Using rev-vdW-DF2 in CP2K 2026.2, we calculate the maximum zone-centre phonon frequency without LO shift of 12 elemental crystals one after the other until one reaches 507.67 cm⁻¹ within 6.00 cm⁻¹. Previous calculations provide the mean nearest-neighbour distance of all candidates, and the following table summarizes them.

```
candidate  structure  mean nearest-neighbour distance (Å)
Ge           diamond                                2.501
Si           diamond                                2.363
Ag          P6_3/mmc                                2.916
Si          I4_1/amd                                2.499
Pd               hcp                                2.763
Sn           diamond                                2.892
Nb            P6/mmm                                2.677
Ti            P6/mmm                                2.688
Ge          P6_3/mmc                                2.501
Ru               hcp                                2.650
Al               hcp                                2.837
Zr            P6/mmm                                2.986
```

The choice of the next candidate follows a trend seen in earlier results for elemental crystals: a larger mean nearest-neighbour distance mostly comes with a lower maximum zone-centre phonon frequency without LO shift.

For Ti, our first candidate, the calculation yields 213.77 cm⁻¹. Too low a value calls for a smaller mean nearest-neighbour distance. With 2.363 Å, Si (diamond) fits, and its calculation yields 509.00 cm⁻¹. With this crystal the search reaches its goal. It takes two runs in all.